# A worked search: matching a target maximum zone-centre phonon frequency without LO shift among crystals of space group Cm that contain sulfur

Using PBE+D3(BJ) in VASP, we calculate the maximum zone-centre phonon frequency without LO shift of one candidate at a time, looking among 14 crystals of space group Cm that contain sulfur for one that gives 267 cm⁻¹ within 7 cm⁻¹.

Here is the mean nearest-neighbour distance for each candidate, as found in earlier calculations.

```
candidate	mean nearest-neighbour distance (Å)
AlInS3	2.3919
CdSnS2	2.5658
In4Se3S	2.6153
Sn2SeS3	2.6058
Sn4Se5S3	2.6500
P4SeS5	2.2292
As4Se3S3	2.4407
In4Te2SeS	2.6700
ZnSnS2	2.4078
WMoSe3S	2.4673
GaInSeS	2.4488
Al4Te2SeS	2.4604
WMoSeS3	2.4214
ZrHf2Se3S3	2.5771
```

For crystals of space group Cm that contain sulfur, earlier results suggest that a larger mean nearest-neighbour distance usually goes with a lower maximum zone-centre phonon frequency without LO shift. This helps us decide which candidate to try.

Starting with Al4Te2SeS, we get a maximum zone-centre phonon frequency without LO shift of 454 cm⁻¹. To bring the value down toward the target, we try Sn4Se5S3, with a larger mean nearest-neighbour distance of 2.6500 Å. The result is 295 cm⁻¹. The result is above the target. Following the rule of thumb, we move to a larger mean nearest-neighbour distance and choose In4Te2SeS (2.6700 Å), which gives 263 cm⁻¹. This crystal matches the target closely enough, and the search is complete.